The question was which of 11 crystals of space group P3m1 has a shear modulus of 147 GPa, to within 5 GPa. I calculated the shear modulus for one candidate at a time with PET-MAD-S 1.6 in UPET.

Here are the mean nearest-neighbour distances of the candidates, as known from previous calculations:

| candidate | mean nearest-neighbour distance (Å) |
|---|---|
| Ga3AsPN | 2.174 |
| ZrHfTiN3 | 2.205 |
| TaVN | 2.070 |
| Al2GaBSb4 | 2.521 |
| Mg4TeS3 | 2.487 |
| Si9GePb2C12 | 1.933 |
| HgGeN2 | 1.940 |
| AgPdSnSb | 2.746 |
| B2PN | 1.696 |
| CdCu3S4 | 2.281 |
| Nb5MoP3C3 | 2.308 |

Within crystals of space group P3m1, earlier results point to a lower shear modulus for those with a larger mean nearest-neighbour distance in most cases, so I used that as a guide. For Al2GaBSb4, the first candidate, the shear modulus came out as 34 GPa. With the result too low, I turned to Si9GePb2C12, which has a smaller mean nearest-neighbour distance (1.933 Å), and obtained 146 GPa. This crystal fits the target, so no further candidates needed checking.